The objective was a birefringence of -0.061 (tolerance 0.004) for KNbO3 (R3m), adjusted through the biaxial strain in the (0001) plane. Runs were done in Quantum ESPRESSO with LDA. Before these calculations, all structures were relaxed with r2SCAN. Only the settings -2, -1, 0, +1 and +2 % were available for runs.

The first run, at 0 %, gave -0.106. Too low. A further run at +2 % was made to establish the direction and returned -0.152. A straight line through the last two runs reached the target at about -2.0 %. The nearest available setting was -2 %, which gave -0.063. The tolerance was met, and the search ended here.